Which biaxial strain in the (001) plane brings the minimum direct gap of GaAlSb2 (P-4m2) to 1.09 eV, give or take 0.01 eV? The calculations below, done with HSE06@PBE in GPAW, settle it. All calculations start from structures already relaxed with PBE. Settings other than -3, -2, -1 and 0 % could not be run, so only those values are covered.

First try: 0 %, which gives 0.92 eV.

With the first run at the end of the range already too low, the search could only move one way. Running -2 % gave 1.05 eV.

Linearly, the last two runs point to about -2.6 %. I used -3 %, the nearest setting, and got 1.09 eV.

Close enough: the result is within tolerance, and three runs were needed in total.